We search for the share of Si replaced by Se that brings the distance to the site's neighbours of SiO2 (rutile) to 1.934 Å, with a tolerance of 0.002 Å. Each run uses HISS in the unnamed code. The choice of settings is limited to 0, 6.25, 12.5 and 25 %.

Starting at 25 % gives 1.952 Å.

The first result, taken at an end of the range, was too high. This leaves only one direction open. Running with 6.25 % gives 1.935 Å.

This falls within the tolerance. The search is complete after two runs.